For Sr2PtTeO6 (I4/m), the aim is an in-plane stress of -1.56 GPa within 0.30 GPa. The biaxial strain in the (100) plane is varied, and each setting is calculated with PBE in VASP. The available settings for this search are -1.5, -0.75, +0.75 and +1.5 %, so the answer has to be taken from these alone.

We begin at +0.75 %, which yields 1.54 GPa.

With the value too high, the choice of the next setting follows from the fact that more stretching needs more tensile stress. Accordingly, -1.5 % is tried next, and it yields -3.42 GPa.

A straight line through the last two runs reaches the target at about -0.66 %. The nearest available setting is -0.75 %, which gives -1.66 GPa.

This is within the tolerance, and the search ends with three runs in total.

All runs discussed so far are summarized in the following table, listed in the sequence in which they were carried out.

| strain (%) | in-plane stress (GPa) |
|---|---|
| 0.75 | 1.54 |
| -1.5 | -3.42 |
| -0.75 | -1.66 |